This search determined the pressure at which the lattice parameter c of TaAl3 (I4/mmm) equalled 8.34 Å within 0.01 Å, using SCAN in GPAW 26.7.0. The available settings were limited to 0, 4, 8 and 16 GPa, and no runs were made at other values.

Starting at 0 GPa, the calculation returned 8.48 Å. The value so far was too high. Since pressure usually shortens the lattice parameters, the next run used 4 GPa, which gave 8.40 Å. From the last two runs, a linear estimate placed the target at roughly 7.0 GPa. The nearest setting available was 8 GPa, which gave 8.33 Å. With this value inside the tolerance, the search was complete after three runs.